**Screening of crystals of space group Pm for a target minimum direct gap**

A minimum direct gap of 0.80 eV, to within 0.02 eV, is sought among 12 crystals of space group Pm. One candidate at a time is calculated with LDA in GPAW. The calculations were performed on structures previously relaxed at the r2SCAN+rVV10 level. The following table gives the mean atomic mass, already known, for every candidate.

```
candidate   mean atomic mass (u)
Sn4TeSeS2                   93.2
W4TeSe3S4                  102.3
HfSeS                       96.5
Sn4Te2SeS                  105.1
Ge4Te2SeS                   82.1
Ge8Te3Se4S                  82.0
Pb8Te3Se4S                 149.3
Pb4Te2SeS                  149.4
Ge4TeSe2S                   76.0
Ge3SnTeSe3                  87.6
Ge4TeSeS2                   70.2
GeSb2Te3Se                 111.1
```

Earlier results for crystals of space group Pm show that a higher mean atomic mass mostly goes with a smaller minimum direct gap. This is used to guide the choice of candidates.

The first candidate is Ge4TeSeS2, and its minimum direct gap comes out as 0.84 eV.

The value exceeds the target. Next, Ge4TeSe2S is chosen for its higher mean atomic mass (76.0 u), and 0.79 eV is obtained.

This is the crystal that was sought, and the search ends after two runs.